## A target density among crystals of space group R3m that contain phosphorus

The question was which of 15 crystals of space group R3m that contain phosphorus reaches a density of 4.455 g/cm³ within 0.100 g/cm³, and we answered it by calculating one candidate at a time with PBEsol in VASP 6.6.1. The candidates and their known mean atomic mass are as follows.

```
candidate,mean atomic mass (u)
LuScPCl,71.59
CdGeBiP,106.25
GaSbAsP,74.34
CdGeP2,61.75
Ga7AsP6,53.49
Ga4AsP3,55.84
Ga7Sb2As4P,75.87
Al5Sb3AsP,60.61
GaTlP2,84.01
LiInPI,69.91
Al8SbAs3P4,42.89
BaHfPCl,95.56
AgBiPI,118.68
AlIn3Sb2P2,84.61
GaIn3P4,67.26
```

Among crystals of space group R3m that contain phosphorus, a higher mean atomic mass has mostly gone with a higher density in earlier results, and this guides which candidate to try.

The search began with CdGeBiP, with a result of 7.137 g/cm³.

The value is above the target, and the next candidate therefore has a lower mean atomic mass. For CdGeP2, with 61.75 u, the result is 4.497 g/cm³.

The result falls within the tolerance, so this is the crystal the search was looking for.